The question in this section is which of 10 films that contain selenium has an ionisation energy of 4.46 eV, to within 0.06 eV. The ionisation energy was calculated one candidate at a time with PBE in GPAW. Before these calculations, the structures were relaxed using a different method, PBEsol. Earlier calculations give the band gap for every candidate, as shown in the following table.

```
candidate,crystal structure,film,band gap (eV)
Os3Te2Se4(001),–,"9 Å, Te at the surface",0.2
Cd3Se2S(10-10),–,"11 Å, S at the surface",1.3
Cd2TeSe(11-20),P3m1,6.7 Å,1.7
Cd2SeS(11-20),R-3m,7.8 Å,0.2
SnPb3Te2Se2(100),C2/m,14.4 Å,0.3
In2CdSe4(101),I-42m,5.2 Å,1.4
Cd4Se3S(10-10),–,"15 Å, S at the surface",1.1
Hg2TeSe(11-20),P3m1,11.2 Å,0.6
MgCd3Se2S2(010),Cm,8.4 Å,1.9
Mg4TeSeS2(11-20),P3m1,6.3 Å,2.6
```

Among films that contain selenium, previous results show that the ionisation energy is mostly higher where the band gap is larger, so the choice was guided by the band gap.

The search started with Cd4Se3S(10-10), giving an ionisation energy of 5.78 eV.

Since the result is too high, I moved to Os3Te2Se4(001), whose band gap is smaller at 0.2 eV, and this gives 4.45 eV.

This is close enough to 4.46 eV to meet the tolerance, so this crystal is the one that was wanted.